### Search over the strain along [0001] under uniaxial stress for a target volume per atom of HgGeSb2 (R3m)

Calculations with PBEsol in VASP 6.6.1 are used to find the strain along [0001] under uniaxial stress at which HgGeSb2 (R3m) has a volume per atom of 31.73 Å³, to within 0.01 Å³. Calculations are available for -0.8, 0, +0.8 and +1.6 % only.

A first run at 0 % gives 31.63 Å³.

So far the value is too low. +0.8 % is tried next, since stretching a crystal usually gives it more volume. It gives 31.73 Å³.

The target is thus met within the tolerance after two runs.